**Pressure as a means of setting the mean nearest-neighbour distance of MgSe (wurtzite)**

At which pressure does the mean nearest-neighbour distance of MgSe (wurtzite) come to 2.57 Å, to within 0.01 Å? Calculations with PBE in SIESTA 5.4.2 are used to answer this. Calculations are available only at the following settings: 0, 1.5, 3, 4.5 and 6 GPa.

Starting at 0 GPa, the value obtained is 2.61 Å. So far the result is too high. It is known that pressure usually brings the atoms closer together. The search therefore moves to 1.5 GPa, which yields 2.59 Å.

The straight line defined by the last two runs meets the target at approximately 3.0 GPa. The next run is therefore made at 3 GPa, the nearest available setting, giving 2.56 Å. With this result inside the tolerance, the search is complete after three runs.